Finding the biaxial strain in the (001) plane that gives ZrO2 (Pca2_1) a chosen volume per atom

The question is which biaxial strain in the (001) plane brings the volume per atom of ZrO2 (Pca2_1) to 10.87 Å³, within 0.01 Å³. Calculations with LDA in CP2K answer it. The set of possible settings is limited to -1.5, -1, -0.5 and 0 %.

Run one is at -1.5 %. It gives 10.74 Å³. The value so far is too low. It is known that stretching a crystal usually gives it more volume. This points to -0.5 %. The run there gave 10.88 Å³. This is within the tolerance. The search ends. Exactly 10.87 Å³ corresponds to about -0.571 %, by interpolation between runs.